Identifying, among crystals of space group I4/mmm that contain oxygen, a crystal with a specified density

The aim here is to identify, among 8 crystals of space group I4/mmm that contain oxygen, a crystal whose density equals 3.80 g/cm³ within 0.06 g/cm³. Candidates are calculated one after another with MS1 in VASP. For each candidate, the mean atomic mass is already available and is listed below.

```
candidate,mean atomic mass (u)
Ba3Ga2O6,59
Ba3In2O6,67
Ba2SnO4,65
Ba3Tl2O6,83
ZrPb2O4,81
Ba4ZrHfTi2O12,55
Ca2ZrO4,34
Ba2ZrO4,61
```

Among crystals of space group I4/mmm that contain oxygen, a higher mean atomic mass has in earlier results mostly gone together with a higher density. The search draws on this tendency. For Ba2SnO4, the first candidate, the calculation yields 6.53 g/cm³. This result is too high, so a crystal with a lower mean atomic mass is taken next: Ca2ZrO4, with a mean atomic mass of 34 u. It gives 3.82 g/cm³. This identifies the crystal sought, and the search concludes after two runs.